This search looks for a crystal with a Young's modulus of 64 GPa, within 6 GPa, among 12 crystals that contain oxygen. The Young's modulus is calculated with SevenNet-0 in SevenNet, one candidate at a time. The table below gives the known volume per atom of each candidate. The values are taken from earlier calculations.

| candidate | structure | volume per atom (Å³) |
|---|---|---|
| SiSn2PbO8 | P2 | 11.62 |
| HfTiPb2O6 | P4/mmm | 13.50 |
| Y2TaNbO8 | P2 | 12.69 |
| SrGe2O5 | P-1 | 12.49 |
| BaSrPb2O6 | Cmmm | 16.00 |
| La3In4BiO12 | Pm | 14.44 |
| ZrO2 | P4_2/nmc | 11.75 |
| NaAgO | P4/mmm | 16.26 |
| LaGdP2O8 | I-4m2 | 13.39 |
| LuScTaNbO8 | P2 | 12.38 |
| ZnSnBi2O6 | R3 | 13.99 |
| HfSi2GeO8 | Pm | 9.54 |

Earlier results cover crystals that contain oxygen. They show that a larger volume per atom mostly comes with a lower Young's modulus. The workflow uses this to pick candidates. The first candidate is HfSi2GeO8. Its Young's modulus comes out as 332 GPa. The value exceeds the target. A crystal with a larger volume per atom is chosen next: NaAgO, at 16.26 Å³. It gives 68 GPa. This crystal is the one that was looked for. The search ends here.